For Ba2ZrTiO6 (Fm-3m), the change in volume per atom is to be brought to -1.45 %, within 0.20 %, by varying the pressure. Calculations with rigid-ion Morse in LAMMPS supply the values. Runs can be performed at 2.5, 5, 7.5 and 10 GPa and at no other settings.

Run one is made at 5 GPa and gives -2.71 %. The value is below the target, but the direction of change is not yet known. At 10 GPa, a second run gives -5.06 %. A straight line through the last two runs reaches the target at about 2.3 GPa. The nearest available setting is 2.5 GPa, which gives -1.41 %. This is within the tolerance, and the search ends.